Picking a crystal by its minimum direct gap: a look at crystals that contain indium

Here the goal is a minimum direct gap of 1.20 eV, to within 0.10 eV, and the candidates are 10 crystals that contain indium. Using r2SCAN in GPAW 26.7.0, we calculate them one at a time.

From previous calculations, the candidates have these values of volume per atom:

| candidate | structure | volume per atom (Å³) |
|---|---|---|
| GaIn2Sb3 | Cc | 32.67 |
| KInTeS | Pmm2 | 36.63 |
| Ga5InN6 | P3m1 | 12.29 |
| ScGa2InO6 | R3 | 10.88 |
| YSc2InO6 | R3 | 12.56 |
| In4As3P | Cm | 27.65 |
| AlGaIn2As4 | P-4m2 | 25.49 |
| InCl | CsCl type | 27.33 |
| In4AsP3 | Pm | 26.30 |
| ScIn3N4 | Pc | 15.25 |

The choice is guided by a pattern seen earlier in crystals that contain indium. Those whose volume per atom is larger mostly have a smaller minimum direct gap.

We start with YSc2InO6, which comes out at 4.36 eV.

The result is above the target, so we turn to a crystal with a larger volume per atom, namely GaIn2Sb3 (32.67 Å³), which gives 0.19 eV.

A straight line through the last two results puts the target at a volume per atom of about 27.80 Å³. Of the crystals left, In4As3P comes closest, at 27.65 Å³, and it gives 0.30 eV.

Since the value falls short, we look for a smaller volume per atom and choose AlGaIn2As4, with 25.49 Å³. Its result is 0.74 eV.

The result is below the target, so we turn to a crystal with a smaller volume per atom, namely ScIn3N4 (15.25 Å³), which gives 1.19 eV.

After five runs, ScIn3N4 hits the target with 1.19 eV.